**Adjusting the density of BaS3 (P-42_1m) by biaxial strain in the (110) plane**

For BaS3 (P-42_1m), the task is to locate the biaxial strain in the (110) plane that gives a density of 4.212 g/cm³, with a tolerance of 0.010 g/cm³. The runs are done with PBEsol in Quantum ESPRESSO 7.5. Runs exist for -3, -2, -1 and 0 % and for no other settings, so the question has to be answered on this grid.

A first calculation at 0 % yields 4.074 g/cm³. As stretching a crystal usually lowers its density, and the present value is too low, the search moves towards -1 %. With this setting we obtain 4.139 g/cm³. A straight line through the last two runs reaches the target at about -2.1 %. The nearest setting available is -2 %, which gives 4.205 g/cm³. With this value inside the tolerance, the search is complete after three runs.

The table below lists every run described above, in the order in which it was made.

| strain (%) | density (g/cm³) |
|---|---|
| 0 | 4.074 |
| -1 | 4.139 |
| -2 | 4.205 |